Finding the strain along the line at right angles to a shortest lattice vector under uniaxial stress at which Nb2TeSe2S (single layer) reaches a target mean nearest-neighbour distance

For Nb2TeSe2S (single layer), the aim is to find the strain along the line at right angles to a shortest lattice vector under uniaxial stress at which the mean nearest-neighbour distance comes to 2.578 Å, within 0.001 Å, using MACE-MPA-0 calculations in MACE. Within this work, runs are possible at -1, 0, +1 and +2 % and at no other settings.

First, +1 % is tried, giving 2.584 Å. It is known that stretching a crystal usually moves its atoms apart. With the present value too high, the next run therefore uses -1 %, which yields 2.578 Å. This is within the tolerance, so the search ends here.